Among 9 films with (100) faces, the aim is to find one whose net spin moment per atom is 0.328 μB, within 0.060 μB. Each candidate is calculated in turn with r2SCAN using the unnamed code. All structures used here had previously been relaxed with PBEsol.

For each candidate, the density of states near the Fermi level is already known from earlier calculations:

| candidate | crystal structure | film | DOS within 0.2 eV of the Fermi level (states/eV per atom) |
|---|---|---|---|
| Co3Ru3Si3Ge2Sn(100) | – | 14 Å, Sn at the surface | 0.42 |
| Fe4Ni(100) | – | 12 Å, Fe at the surface | 0.60 |
| Mn2PtRuP2(100) | Pmn2_1 | 7.3 Å | 0.56 |
| Co5Si3Ge2(100) | C2/m | 17.9 Å | 0.45 |
| MnP(100) | – | 10 Å, P at the surface | 0.49 |
| Li10V3Cr2Al5O20(100) | – | 10 Å, Cr at the surface | 0.25 |
| MnCo2WP2(100) | Pmn2_1 | 7.1 Å | 0.69 |
| Mn4P3Te(100) | – | 10 Å, Te at the surface | 0.38 |
| FeCoNi(100) | I4mm | 6.1 Å | 0.76 |

Earlier results for films with (100) faces show that those with a higher density of states near the Fermi level mostly have a larger net spin moment per atom. This guides the choice of the next candidate.

The first candidate is Mn4P3Te(100), with a net spin moment per atom of 1.177 μB. That is too high, so a crystal with a lower density of states near the Fermi level comes next: Li10V3Cr2Al5O20(100), whose density of states near the Fermi level is 0.25 states/eV per atom. It gives 0.300 μB. With this result the target is met, and the search among the crystals is complete.